The question addressed is at which thickness of a film with (001) faces the band gap of CaF2 (Pnma) comes to 9.566 eV, within 0.060 eV. It is answered with PBE0@PBE calculations in GPAW. Structural relaxation had been carried out separately, with PBEsol, prior to these calculations. No settings other than 3.5, 7, 10.4 and 13.9 Å can be used for runs.

A first run is made at 10.4 Å and gives 9.268 eV. The value falls short of the target. Since the direction is not known from a single run, a second run is made at 3.5 Å, giving 10.296 eV. The results at 3.5 Å and 10.4 Å bracket the target. A run at 7 Å is therefore made and yields 9.558 eV. The search is concluded after three runs. The setting 7 Å gives 9.558 eV, which meets the target of 9.566 eV.